The task is to find the thickness of a hydrogen-capped film with (110) faces at which GeSn (zinc blende) has a band gap of 0.4 eV, to within 0.1 eV. The calculations use PBEsol in SIESTA 5.4.2. The crystal structures were relaxed beforehand with a different method, PBE. Our choice is restricted to 4.4, 6.6, 8.8 and 11 Å, because these are the only settings at which a run can be done.

We start at 4.4 Å and obtain 1.5 eV.
With the first run at one end of the range giving too high a value, the search can only continue toward the other end. The next step is 6.6 Å, which yields 1.0 eV.
That step helped but did not reach the target, so we continue to 8.8 Å and get 0.6 eV.
We keep going the same way, to 11 Å, and obtain 0.3 eV.
Since this lies within the tolerance, we stop here.